We search for the biaxial strain in its plane that brings the band gap of PtSe2 (single layer) to 1.266 eV ± 0.020 eV. All runs use PBE in FLEUR. Only the settings 0, +1.2, +2.4 and +4.8 % can be used.

The first run, at +2.4 %, gives 1.204 eV. Too low. A second run at 0 % is needed to see the trend. It gives 1.390 eV. Drawing a straight line through the last two results gives about +1.6 %. At +1.2 %, the nearest setting, the result is 1.310 eV. The search ends without a match. The target of 1.266 eV sits between the results for +1.2 % and +2.4 %. These settings are adjacent, and neither result is close enough. The best is +1.2 %, giving 1.310 eV. Interpolating linearly gives an estimate of about +1.7 %.

Runs, in the order they were made:

```
strain (%)  band gap (eV)
2.4                 1.204
0                   1.390
1.2                 1.310
```